Setting the lattice parameter a of NiCuRu (Imm2) by adjusting the pressure

At what pressure does NiCuRu (Imm2) reach a lattice parameter a of 2.481 Å, to within 0.001 Å? Calculations with LDA in VASP 6.6.1 answer this. The set of possible runs is fixed: 0, 2.5, 5, 7.5 and 10 GPa.

A first calculation at 0 GPa yields 2.494 Å. So far the result is too high, and we know that pressure usually shortens the lattice parameters. That points to 2.5 GPa as the next setting. It gives 2.487 Å. A linear estimate from the last two runs gives about 4.6 GPa. The nearest setting we can use is 5 GPa, and it yields 2.481 Å. The result lies within the tolerance, which ends the search after three runs.